Using UPET 0.3.1 with PET-MAD-S 1.6, we determine the share of O replaced by Se at which the lattice parameter c of SiO2 (Ibam) comes to 8.9832 Å, allowing a tolerance of 0.0020 Å. Runs are limited to 0, 2.08, 4.17 and 8.33 %, and no intermediate settings are available.

The initial calculation at 4.17 % yields 8.9654 Å. This is too low, and a single run does not show which way to go, so a second run is made at 8.33 %. It gives 8.9826 Å. This agrees with the target of 8.9832 Å within the tolerance, and the search ends after two runs.